The question here is at which share of Cu replaced by Au the density of NiCu3 (R-3m) reaches 14.3 g/cm³, within 0.4 g/cm³. Calculations with LDA in the unnamed code are used to answer it. Calculations are available only at the following settings: 0, 33.3, 50, 83.3 and 100 %.

At 33.3 %, the first run gives 13.0 g/cm³. The value is too low, and the direction to move is not yet known, so a second run follows at 0 %. It yields 9.7 g/cm³. From a linear estimate based on the last two runs, the target should be reached near 46 %. The closest setting we can use is 50 %, and it yields 14.5 g/cm³. This is within the tolerance, so the search ends here after three runs.